# The biaxial strain in the (111) plane at which ZnO (rock salt) reaches a given strain normal to the plane

At what biaxial strain in the (111) plane does the strain normal to the plane of ZnO (rock salt) come to 1.67 %, within 0.20 %? This is answered by calculations with SevenNet-l3i5, carried out in SevenNet. Calculations exist at -2, -1, +1 and +2 %. Settings in between were not run.

The search starts at +1 %, where the result is -0.89 %. Because a crystal that is stretched in a plane usually gets thinner across it, a value that is too low tells us which side to search next. The next setting is -2 %, with a result of 1.76 %. This is within the tolerance, and the search ends after two runs. An interpolation between the runs puts the setting for exactly 1.67 % at about -1.90 %.